**Finding the pressure at which BP (wurtzite) reaches a target lattice parameter a**

At which pressure does the lattice parameter a of BP (wurtzite) reach 3.09 Å, within 0.01 Å? We answer this with PET-OMAD-S calculations in UPET. The settings you can choose from are 0, 4, 8 and 16 GPa, and nothing in between can be run.

Our first run is at 0 GPa. The result is 3.18 Å. At this point the result is too high, and pressure usually shortens the lattice parameters. The search therefore continues with 4 GPa, which yields 3.15 Å. That moved toward the target, but not far enough. The next run is further on, at 16 GPa, and gives 3.09 Å. This is within the tolerance, so the search ends here.